The aim was to find the share of O replaced by Se for which the density of CaO (rock salt) equals 3.89 g/cm³ to within 0.02 g/cm³. To this end, PBEsol calculations were run with VASP 6.6.1. No runs can be carried out except at 0, 25, 50, 75 and 100 %.

A first calculation was made at 50 %, yielding 3.59 g/cm³. The first value lies below the target. To establish which way to proceed, a second run was carried out at 25 %. The result was 3.48 g/cm³. The last step went in the wrong direction. The next run was therefore made on the other side, at 75 %, and gave 3.73 g/cm³. The previous change proved too small. Proceeding in the same direction, a run at 100 % was carried out and yielded 3.90 g/cm³. The value of 3.90 g/cm³ at 100 % satisfies the target. The search was ended after four runs.